## Search among crystals of space group R-3 that contain oxygen for a specified band gap

For 11 crystals of space group R-3 that contain oxygen, the band gap is computed one by one with rSCAN using VASP 6.6.1, until a value of 6.794 eV within 0.200 eV is found. All crystal structures had first been relaxed with PBEsol before the values were calculated.

The candidates are listed below together with their known mean atomic mass.

```
candidate	mean atomic mass (u)
La2AlGaO6	47.05
CaZnC2O6	22.55
Mg3SeO6	24.79
MgSiO3	20.08
TiRuBi2O6	66.29
BaBiO3	78.86
VTlO3	60.66
AgBiO3	72.97
Al3GaO6	24.67
AlRuBi2O6	64.20
LiNbO3	29.57
```

Among crystals of space group R-3 that contain oxygen, those with a higher mean atomic mass have mostly been found to have a smaller band gap. The choice is guided accordingly. The first crystal calculated is CaZnC2O6, with a band gap of 4.713 eV. Since the result is too low, a lower mean atomic mass is required. The candidate MgSiO3 (20.08 u) gives 6.911 eV. The crystal looked for is thus identified, its result matching the target of 6.794 eV.